To determine the number of layers at which HfS2 (CdI2 type) attains a band gap of 0.903 eV, within 0.010 eV, a series of LDA calculations was carried out in FLEUR MaX-R8.1. The underlying structures are those obtained from an earlier relaxation with PBE+D3(BJ). Only the settings 1, 2, 3 and 5 layers can be examined, as the runs are restricted to these values.

The search begins at 2 layers, where the value is 0.952 eV.

This is too high, and a single run does not show in which direction to move, so a second calculation is made at 5 layers. It gives 0.834 eV.

As the target lies between the results for 2 layers and 5 layers, the intermediate setting 3 layers was calculated, with the result 0.910 eV.

That result falls within the tolerance, which brought the search to an end.